The minimum direct gap of Al4C3 (R-3m) depends on the biaxial strain in the (10-10) plane. We seek the setting that gives 2.168 eV, within 0.010 eV, using calculations with r2SCAN in VASP. The admissible settings for a run are -3, -2, -1 and 0 %. No other values can be treated.

At 0 %, the initial run gives 2.386 eV.

The first run was made at the extreme setting, and the value obtained is too high. Only settings on one side remain, so −1 % is taken next. It gives 2.323 eV.

A linear estimate from the last two results places the target near −3.5 %. We therefore run at −3 %, the nearest setting available, and obtain 2.170 eV.

This lies within the tolerance of the target, and the search ends here after three runs.